Adjusting the pressure to set the minimum direct gap of MgS (rock salt)

The aim was to find the pressure that brings the minimum direct gap of MgS (rock salt) to 4.07 eV, within a tolerance of 0.05 eV, on the basis of PBE calculations carried out in the unnamed code. Runs can be carried out only at -1, 0, 0.3, 0.7, 1.5, 3, 5, 7.5 and 10 GPa, with no intermediate settings.

A first calculation at 1.5 GPa gives a value of 3.76 eV. Being too low, this value called for a second run to establish the direction, and at 10 GPa we find 4.50 eV. The linear estimate based on the last two runs is about 5.06 GPa, and the closest setting that can be used, 5 GPa, gives 4.08 eV. The value is within the tolerance, which ends the search.